I wanted to find the pressure at which SiGeC (Ima2) had a density of 4.82 g/cm³, to within 0.02 g/cm³, and ran r2SCAN calculations in GPAW 26.7.0 to find it. The calculations could only be run at 0, 3, 6 and 9 GPa.

At 3 GPa, the first result was 4.70 g/cm³.

The result so far was too low, and pressure raises the density. That pointed to 6 GPa as the next setting, which gave 4.81 g/cm³. The result was within the tolerance, which ended the search after two runs.